This search concerns MnBi2S4 (single layer) and its ionisation energy. The target is 5.36 eV, with a tolerance of 0.01 eV. The setting to vary is the biaxial strain in its plane, and the runs use AM05 in SIESTA. The crystal structures had been relaxed beforehand with a different method, PBEsol. The available settings are limited to -1, -0.5, 0, +0.5 and +1 %.

We begin with a run at 0 %. This gives 5.39 eV.

The first value lies above the target. One run cannot tell which way to move. A second run at -0.5 % gives 5.36 eV.

The result lies within the tolerance. The search took two runs in total.